## Search among films with (11-20) faces for a crystal with a given electron affinity

Among 10 films with (11-20) faces, a crystal with an electron affinity of 4.42 eV, within 0.04 eV, was sought. Candidates were calculated one after another using PBE in the unnamed code.

The following values of band gap, one per candidate, came from earlier calculations.

```
candidate	crystal structure	film	band gap (eV)
BN(11-20)	wurtzite	6.4 Å	3.61
AlGaBAs3(11-20)	P3m1	9.6 Å	0.64
MgZnCdO3(11-20)	P3m1	6.3 Å	0.99
Cd4SeS3(11-20)	P3m1	6.4 Å	1.90
Zn2Cd2Te3Se(11-20)	R3m	4.4 Å	2.02
CdTe(11-20)	wurtzite	9.3 Å	1.58
Zn3CdSe2S2(11-20)	P3m1	4.0 Å	2.50
CdHgS2(11-20)	R3m	6.3 Å	1.28
GaInAsP(11-20)	R3m	6.2 Å	0.57
Zn2Hg2TeSe2S(11-20)	R3m	6.4 Å	1.14
```

Earlier results for films with (11-20) faces showed that those with a larger band gap mostly had a smaller electron affinity. This guided the choice of candidates. For the first candidate, Zn2Cd2Te3Se(11-20), the calculated electron affinity was 3.48 eV. Since the last result fell short of the target, GaInAsP(11-20) was tried next, as its band gap of 0.57 eV was smaller. It gave 4.57 eV. The last two results, joined by a straight line, suggested a band gap of about 0.77 eV. The next run was therefore for AlGaBAs3(11-20), at 0.64 eV, and gave 4.32 eV. The search ended without a match. Based on the results so far and the rule that guided the search, the wanted crystal was expected to have a band gap between 0.57 eV and 0.64 eV, but none of the untried candidates fell in that range. The closest result was that of AlGaBAs3(11-20), at 4.32 eV.